To locate the strain along [001] under uniaxial stress at which Ta3Nb3AsP5 (Cm) attains a volume per atom of 16.04 Å³ within 0.01 Å³, we performed PET-MAD-S 1.6 calculations in UPET 0.3.1 at several settings. The setup permits computations at -3.6, -2.4, -1.2 and 0 %, and no further settings are included in the series.

The search opens with a run at -3.6 %, which gives 15.89 Å³. As the current result is too low and stretching a crystal usually gives it more volume, the search continues on the side this indicates, with -1.2 %. That run gives 16.04 Å³. That is close enough to the target, so the search stops at this point, having taken two runs.